Among 15 crystals that contain zinc, we search for one whose minimum direct gap is 0.67 eV within 0.06 eV. The candidates are calculated one by one with WC, using GPAW. Structural relaxation was done beforehand with PBE.

The mean atomic mass is known beforehand for all candidates and is given in the following table.

```
candidate           mean atomic mass (u)
ZnSeO4 (P2/c)                         35
ZnCd2SeS2 (P3m1)                      72
MgZn2HgSe4 (Pmm2)                     84
MgZnO2 (P3m1)                         30
MgZn3O4 (Amm2)                        36
CaZn3S4 (Amm2)                        46
CaZn3Te4 (Amm2)                       93
Mg2Zn3Hg3S8 (P3m1)                    69
ZnHgPb6Se8 (P2/m)                    134
Zn5CdSeS5 (P3m1)                      57
Zn6Te5S (Cm)                          89
Zn3CdS4 (P3m1)                        55
ZnSe (P6_3mc)                         72
V2Zn2O7 (C2/m)                        31
MgZn5O6 (Cm)                          37
```

In crystals that contain zinc, as earlier results show, the minimum direct gap mostly decreases as the mean atomic mass becomes higher. This served as our guide in the search.

The first candidate is V2Zn2O7, and its minimum direct gap comes out as 2.43 eV. Too high, so we move to a higher mean atomic mass. The candidate CaZn3Te4 has 93 u and gives 1.00 eV. Since the value is too high, the next choice is ZnHgPb6Se8, with a higher mean atomic mass of 134 u. Its result is 0.68 eV. Since this crystal meets the target, we stop here.